This memo tracks a search through 15 crystals of space group R3m for a shear modulus of 41 GPa, within 4 GPa. Each candidate is run separately with PET-MAD-S 1.6 in UPET.

From earlier calculations, the candidates have the following values of mean nearest-neighbour distance:

```
candidate	mean nearest-neighbour distance (Å)
TiWMoC2	2.11
CdGeN2	1.92
Y2Hf3PC4	2.38
BaHfNCl	2.52
Zn3Cd2Se2S3	2.41
Si5Ge5Sn2C2	2.25
In4Sb2PN	2.51
TiWCN	2.13
LuCuPF	2.27
VGaC2	1.91
SiSn3C	2.32
Zn5Cd2Se7	2.48
B5As2P2N	1.88
Y2PdPtBi2	2.88
Li2AlCuAs2	2.46
```

The choice is guided by earlier results for crystals of space group R3m, where a larger mean nearest-neighbour distance usually came with a lower shear modulus. First up is CdGeN2, with a shear modulus of 52 GPa. Above target, so on to TiWMoC2, where the mean nearest-neighbour distance is larger (2.11 Å). It gives 105 GPa. The result for TiWMoC2 moved away from the target, against the rule of thumb, so mean nearest-neighbour distance is clearly not the whole story. We carry on. Since the value is too high, we try BaHfNCl, which has a larger mean nearest-neighbour distance of 2.52 Å. Result: 43 GPa. So this is the one, and the search ends here.